The biaxial strain in the (001) plane at which the volume per atom of Y3ReB7 (Cmcm) reaches 11.59 Å³, within 0.02 Å³, is sought. It is determined by calculations with PET-OMat-S in UPET. No settings other than -2.4, -1.6, -0.8 and 0 % are available for runs.

At 0 %, a value of 11.87 Å³ is obtained. So far the value is too high. It is known that stretching a crystal usually gives it more volume, and the search is therefore moved to -1.6 %, where 11.58 Å³ results. With this result inside the tolerance, the search is complete after two runs.